There are 10 crystals of two elements to choose from. We want one with a maximum zone-centre phonon frequency without LO shift of 1010.9 cm⁻¹, give or take 10.0 cm⁻¹. We calculate one candidate at a time with PBEsol in Quantum ESPRESSO. The following table gives the mean nearest-neighbour distance of every candidate, taken from earlier calculations.

| candidate | structure | mean nearest-neighbour distance (Å) |
|---|---|---|
| WS3 | ReO3 type | 2.32 |
| Ni3Pd | Cmmm | 2.53 |
| CdCu | Fd-3m | 2.72 |
| Ta2O5 | Pbam | 1.86 |
| BaS3 | P-42_1m | 2.36 |
| TiRh | CsCl type | 2.66 |
| GaAs | zinc blende | 2.45 |
| SnSb | rock salt | 3.04 |
| YAu | CsCl type | 3.07 |
| AgF | CsCl type | 2.56 |

The choice was guided by earlier results for crystals of two elements. In that group, those with a larger mean nearest-neighbour distance mostly have a lower maximum zone-centre phonon frequency without LO shift.

We start with GaAs. The result is 263.5 cm⁻¹. That value is too low. We move to a smaller mean nearest-neighbour distance and take Ta2O5, whose mean nearest-neighbour distance is 1.86 Å. The result is 1016.9 cm⁻¹. This is within the tolerance. So this crystal is the one, found after two runs.